The task in this entry is to find, among 12 crystals that contain chlorine, one whose volume per atom is 42.28 Å³ within 1.00 Å³. Each candidate is calculated separately with revTPSS in VASP 6.6.1. The table below gives the known mean atomic mass of all candidates.

```json
[
  {"candidate": "CsPbI2Cl (Pmmm)", "mean atomic mass (u)": 125.87},
  {"candidate": "Cs2In2Br3Cl3 (Fmm2)", "mean atomic mass (u)": 84.15},
  {"candidate": "LaBi2ClO4 (P4/mmm)", "mean atomic mass (u)": 82.04},
  {"candidate": "Cs2YAgCl6 (Fm-3m)", "mean atomic mass (u)": 67.53},
  {"candidate": "CaCl2 (fluorite)", "mean atomic mass (u)": 36.99},
  {"candidate": "CsMgCl3 (P6_3/mmc)", "mean atomic mass (u)": 52.71},
  {"candidate": "Li2ClF (P4/mmm)", "mean atomic mass (u)": 17.08},
  {"candidate": "Cs2WCl6 (Fm-3m)", "mean atomic mass (u)": 73.60},
  {"candidate": "YBi2ClO4 (P4/mmm)", "mean atomic mass (u)": 75.79},
  {"candidate": "CsSnI2Cl (Pmmm)", "mean atomic mass (u)": 108.17},
  {"candidate": "CsCdI2Cl (Pmmm)", "mean atomic mass (u)": 106.91},
  {"candidate": "Cs2Ga2Br3Cl3 (Fmm2)", "mean atomic mass (u)": 75.13}
]
```

For crystals that contain chlorine, earlier results show that a larger volume per atom mostly comes with a higher mean atomic mass. This guides my choice among the candidates.

A first calculation, for Cs2YAgCl6, gives a volume per atom of 31.06 Å³.

That is too low, so I turn to a crystal with a higher mean atomic mass: CsCdI2Cl, whose mean atomic mass is 106.91 u. It gives 38.00 Å³.

To bring the value up I take CsPbI2Cl, whose mean atomic mass of 125.87 u is higher. It yields 44.43 Å³.

From the last two results, a straight line points to a mean atomic mass of about 119.53 u. I take CsSnI2Cl, whose mean atomic mass of 108.17 u is the closest remaining, and get 42.83 Å³.

This crystal fits 42.28 Å³, and it ends the search after four runs.